Our question concerns TaVWN3 (Amm2): which pressure yields a lattice parameter b of 2.835 Å within 0.001 Å? We proceed by running PBEsol calculations in Quantum ESPRESSO. Calculations are available only at 0, 1.5, 3 and 6 GPa, so the answer has to be one of these settings.

A first calculation at 6 GPa yields 2.827 Å. With the value too low, the relevant fact is that pressure usually shortens the lattice parameters. Accordingly the next run uses 3 GPa, giving 2.835 Å. This is within the tolerance, so the search ends here.